This page tracks a search through 11 crystals that contain gallium for a Young's modulus of 211 GPa within 5 GPa, with each candidate calculated separately in UPET at the PET-MAD-S 1.6 level. Earlier calculations already give the formation energy of each candidate, as listed in the table below.

| candidate | structure | formation energy (eV/atom) |
|---|---|---|
| AlGa2InSb4 | R3m | -0.2263 |
| Y4GaN5 | R-3m | -1.5908 |
| Ga3In2N5 | R3m | -0.3715 |
| Ga2InAsN2 | Cm | -0.2613 |
| GaIn4As2N3 | R3m | -0.0041 |
| GaIn5Sb3P3 | Pm | -0.2469 |
| Ga2In2SbAsP2 | Cm | -0.3255 |
| Al3Ga3Sb2As2P2 | Pc | -0.4304 |
| GaAlAs2 | Cm | -0.5285 |
| GaCuSeS | P-4 | -0.6516 |
| Hf4AlGa | P4/mcc | -0.3939 |

For crystals that contain gallium, earlier results suggest that the formation energy and the Young's modulus mostly move in opposite directions, so those with a higher formation energy tend to have a lower Young's modulus. This guides the choice. The search begins with Al3Ga3Sb2As2P2, at 95 GPa. Below target. The next choice is Y4GaN5, with a lower formation energy of -1.5908 eV/atom. Its result is 214 GPa. This crystal therefore fulfils the search, which ends after two runs.